**Share of V replaced by Nb required for a target lattice parameter a in V (bcc)**

The target is a lattice parameter a of 3.046 Å for V (bcc), within 0.020 Å, and the setting to be found is the share of V replaced by Nb. All runs use PET-OMAD-S in UPET. Calculations can be run only at the following settings: 0, 25, 50, 75 and 100 %.

The search begins at 50 %. The result is 3.126 Å. That is above the target, but one point does not tell which way to go. A run at 25 % gives 3.043 Å. The value falls within the tolerance of the target, which completes the search in two runs.